This search looks among 8 films that contain silicon for one whose ionisation energy equals 5.79 eV, within 0.09 eV. Candidates are calculated one after the other with PBEsol+D3 in SIESTA 5.4.2. The calculations start from structures that were relaxed earlier with PBEsol. The table below lists the band gap of each candidate, taken from earlier calculations.

| candidate | crystal structure | film | band gap (eV) |
|---|---|---|---|
| MgSiN2(100) | Pna2_1 | 5.3 Å | 2.522 |
| Si3N4(0001) | P6_3/m | 7.3 Å | 1.755 |
| SiC(110) | zinc blende | 7.7 Å, H-capped | 1.944 |
| Si2GeN4(010) | P2_1/m | 7.4 Å | 0.993 |
| SiGeO4(001) | P2_1/c | 7.0 Å | 2.835 |
| SiO2(0001) | P3_221 | 9.1 Å | 3.780 |
| Be3Si3AsP5(11-20) | – | 11 Å, As at the surface | 0.165 |
| Be3Si3SbP5(11-20) | – | 11 Å, Sb at the surface | 0.210 |

Among films that contain silicon, a larger band gap has mostly gone with a higher ionisation energy in earlier results. This trend guides the choice of candidates. For the first candidate, Be3Si3SbP5(11-20), the calculation gives 4.85 eV. The last result falls short of the target, so Si2GeN4(010) is calculated next, with a larger band gap of 0.993 eV. It gives 5.76 eV. With this result inside the tolerance, the crystal is identified, and the workflow stops after two runs.